The volume per atom of SiO2 (rutile) as a function of biaxial strain in the (001) plane: locating a target value

For SiO2 (rutile), we look for the biaxial strain in the (001) plane that gives a volume per atom of 8.05 Å³, accepting a deviation of 0.01 Å³. The runs are done with Quantum ESPRESSO 7.5 at the PBEsol level. Keep in mind that calculations are possible at -0.75, 0, +0.75 and +1.5 % and at no other settings.

The first run, at 0 %, gives 7.86 Å³. Known from physics: stretching a crystal usually gives it more volume. With the current value too low, the search moves to +0.75 % and obtains 7.95 Å³.

A straight line through the last two runs reaches the target at about +1.58 %. The nearest available setting is +1.5 %, which gives 8.04 Å³. That is close enough to the target, and no further run is needed.